## Strain along the line at right angles to a shortest lattice vector under uniaxial stress as a handle on the band gap of SnSeS (single layer)

The goal is to find the strain along the line at right angles to a shortest lattice vector under uniaxial stress at which the band gap for SnSeS (single layer) comes to 0.752 eV, within 0.006 eV. I ran PBE calculations in VASP at several settings. The calculations can only be done at 0, +0.75, +1.5 and +2.25 %. Any answer has to come from that set.

At +2.25 %, the first calculation comes out at 0.719 eV. That first value was too low, and because it came from the setting at the edge of the range, there's just one direction left to try. +0.75 % came next and gave 0.795 eV. A straight-line fit to the last two runs points to about +1.60 %. The nearest setting is +1.5 %, with a result of 0.756 eV. This one is inside the tolerance, which ends the search.